Here the search runs over crystals, not settings: 10 crystals that contain germanium, each calculated in turn with r2SCAN in the unnamed plane-wave code, until one has a shear modulus of 24.0 GPa within 5.0 GPa.

Here is the volume per atom of each candidate, as found in earlier calculations.

| candidate | structure | volume per atom (Å³) |
|---|---|---|
| Si7GeC8 | P3m1 | 10.524 |
| PdSiGe | I-4m2 | 17.052 |
| GeSnO4 | P-42_1m | 10.655 |
| GeTe | R3m | 27.985 |
| Fe2Si3Ge | I4mm | 12.643 |
| GePb2C | P-4m2 | 25.004 |
| ZnGeN2 | R3m | 11.531 |
| SiGe | zinc blende | 21.318 |
| TiNiGe | half-Heusler | 14.782 |
| IrWGe2 | Heusler | 14.574 |

Earlier results show a rule for crystals that contain germanium: if the volume per atom is larger, the shear modulus is mostly lower. The choice follows this rule.

Candidate one is GeSnO4, and its shear modulus is 118.1 GPa. The result is above the target, so we move to a larger volume per atom. The crystal SiGe, at 21.318 Å³, gives 63.9 GPa. To come down, we choose GePb2C, whose volume per atom is larger, at 25.004 Å³. Its result is 19.9 GPa. This crystal meets the target within the tolerance, and the search ends after three runs.